Target: a minimum direct gap of 2.95 eV, within 0.20 eV, among 12 crystals of three elements. Each candidate is calculated in turn with B3LYP in PySCF 2.15.1. Prior to these calculations, all structures had been relaxed with r2SCAN.

For guidance, the already known mean atomic mass of every candidate is tabulated below.

| candidate | structure | mean atomic mass (u) |
|---|---|---|
| RbSnI3 | cubic perovskite | 117 |
| AlGa3Sb4 | Amm2 | 90 |
| Al3P2N | P3m1 | 26 |
| AlB3P4 | Amm2 | 23 |
| LiAlSn | half-Heusler | 51 |
| AlCuF4 | P-43m | 28 |
| CsClO3 | R3m | 43 |
| B2AsN | P-4m2 | 28 |
| KClO3 | R3m | 25 |
| Zn4SeS3 | P3m1 | 55 |
| KSnI3 | cubic perovskite | 108 |
| Cd4SeS3 | P3m1 | 78 |

Earlier results for crystals of three elements show that those with a higher mean atomic mass mostly have a smaller minimum direct gap. This was used to guide the choice.

For CsClO3, taken first, the minimum direct gap is 7.35 eV.

Since the last value exceeds the target, a candidate with a higher mean atomic mass is chosen. RbSnI3 (117 u) gives 1.48 eV.

A straight line through the last two results puts the target at a mean atomic mass of about 98 u. Of those left, AlGa3Sb4 comes nearest (90 u) and gives 1.17 eV.

For AlGa3Sb4, the result went the wrong way, contrary to expectation from the mean atomic mass. Other factors evidently play a part. The search is continued. Since the last value falls short of the target, a candidate with a lower mean atomic mass is chosen. Zn4SeS3 (55 u) gives 2.98 eV.

The crystal sought has been found.